### Screening crystals that contain tin for a target minimum direct gap

Goal: find which of 11 crystals that contain tin has a minimum direct gap of 3.50 eV, within 0.10 eV. We calculate the minimum direct gap one candidate at a time with PBE+SOC in VASP 6.6.1. We take structures that were relaxed beforehand with PBEsol, not with the method of these calculations. Each candidate comes with a known mean atomic mass, as follows:

| candidate | structure | mean atomic mass (u) |
|---|---|---|
| Hf2SnO6 | C2 | 64 |
| Cd2Sn2SeS3 | Cm | 80 |
| Ti2SnO6 | C2 | 34 |
| BaSnO3 | cubic perovskite | 61 |
| Sn2PbSe2S | P-3m1 | 106 |
| Ge2SnO6 | C2 | 40 |
| SiSn3C4 | P-43m | 54 |
| Mg2Sn2SeS3 | Cm | 58 |
| Sn2Pb2SeS3 | Cm | 103 |
| Sr2ZrSnO6 | I4/m | 48 |
| SnO2 | rutile | 50 |

Among crystals that contain tin, a higher mean atomic mass mostly goes with a smaller minimum direct gap, according to earlier results. The search uses this to pick candidates. We start with SnO2 and get 0.95 eV. We need a higher value and turn to Ti2SnO6, with a lower mean atomic mass of 34 u. It returns 3.66 eV. The linear estimate from the last two results points to a mean atomic mass near 35 u. The closest remaining candidate is Ge2SnO6, at 40 u. Result: 2.73 eV. The search stops here after three runs. The results so far and the search rule put the wanted mean atomic mass between 34 u and 40 u, but none of the untried candidates falls in that range. The closest result is 3.66 eV for Ti2SnO6.